This search looks for the biaxial strain in the (10-10) plane that gives MoP (WC type) a strain normal to the plane of 1.19 %, allowing 0.30 %. All runs are done in SevenNet 0.13.0 with SevenNet-l3i5. The settings at which a run can be performed are -2, -1, +1 and +2 %, and no intermediate values are available.

Starting point: +2 %, with a result of -2.32 %.

So far the result is too low. It is known that a crystal that is stretched in a plane usually gets thinner across it. The next setting is therefore +1 %, and it yields -1.19 %.

A straight line through the two latest results gives about -1.1 %. The nearest setting that can be used is -1 %. It gives 1.28 %.

The result matches 1.19 % within the tolerance. The search ends here.